Calculations with PET-MAD-S 1.6+D3(BJ) (UPET 0.3.1) were run on one candidate after the other to find which of 8 crystals of space group Amm2 that contain oxygen has a volume per atom of 12.8 Å³, with a tolerance of 0.1 Å³.

Already available for all candidates is the mean atomic mass, as listed here.

```
candidate   mean atomic mass (u)
MgZn3O4                     35.6
BaTiO3                      46.6
PbZrO3                      69.3
SrTiO3                      36.7
MgCd3O4                     53.2
Ba3ZrTi2O9                  49.5
Ba2ZrTiO6                   51.0
HfPbO3                      86.7
```

The choice of candidates was guided by earlier results for crystals of space group Amm2 that contain oxygen, in which those with a higher mean atomic mass mostly show a larger volume per atom.

The first candidate is MgZn3O4, with a calculated volume per atom of 11.7 Å³. Since the value falls short, a candidate with a higher mean atomic mass comes next. That is Ba3ZrTi2O9 (49.5 u), which gives 13.6 Å³. Next, BaTiO3 is chosen, since its mean atomic mass of 46.6 u lies nearest to 43.6 u, where a straight line through the last two results meets the target. It gives 12.8 Å³. Hence this crystal is the one being looked for, and no further candidates need to be examined.